A search of crystals that contain nitrogen for a target density

We wish to identify which of 9 crystals that contain nitrogen comes within 0.30 g/cm³ of a density of 4.21 g/cm³. Each candidate is calculated separately in the unnamed code with PBE+SOC.

Before we begin, we collect the known values of mean atomic mass for all candidates in a table.

| candidate | structure | mean atomic mass (u) |
|---|---|---|
| HfN | rock salt | 96.25 |
| AlN | wurtzite | 20.49 |
| TaMo2N3 | P6_3/mmc | 69.15 |
| TaN | wurtzite | 97.48 |
| HfTi2N3 | P2/m | 52.71 |
| ScN | rock salt | 29.48 |
| TaMo2N3 | P-3m1 | 69.15 |
| HfTi2N3 | P-3m1 | 52.71 |
| HfTi2N3 | P2_1/m | 52.71 |

Earlier results for crystals that contain nitrogen show that those with a higher mean atomic mass mostly have a higher density. We use this trend to guide our choice.

We begin with HfN. Its density comes out as 13.61 g/cm³.

The result lies above the target. We therefore turn to ScN, which has a lower mean atomic mass of 29.48 u, and obtain 4.27 g/cm³.

Since the value lies within the tolerance, this is the crystal we set out to find. In total the search required two runs.